The aim is to find, among 12 crystals that contain scandium, one with a Young's modulus of 101.51 GPa, within 6.00 GPa. Candidates are calculated one after the other with MACE-MPA-0 in MACE.

Each candidate has a volume per atom from earlier calculations. These are listed below.

| candidate | structure | volume per atom (Å³) |
|---|---|---|
| ScTaGe2O6 | Amm2 | 13.878 |
| Y3Sc2AlN6 | Cm | 12.850 |
| YScGaN3 | P3m1 | 11.895 |
| Cs2ScInH6 | Fm-3m | 19.222 |
| Sc4Al3Cu | Im-3m | 18.921 |
| La2ScGaO6 | Fm-3m | 12.654 |
| ScCoPd | Imma | 15.651 |
| GdSc3O6 | Cm | 14.326 |
| Sc2Al3Pd3 | P-4m2 | 16.604 |
| LaScTa2Se8 | Cm | 28.009 |
| ScZrGa2 | Pmmm | 18.821 |
| Mg2Sc6C | Fm-3m | 21.990 |

The choice of the next candidate follows a trend from earlier results for crystals that contain scandium: where the volume per atom is larger, the Young's modulus is mostly lower.

The first candidate is ScCoPd. Its Young's modulus comes out as 117.20 GPa. Above target, so the next candidate is Sc2Al3Pd3, with a larger volume per atom of 16.604 Å³. It gives 101.14 GPa. The crystal meets the criterion, so no further candidate is needed. Total: two runs.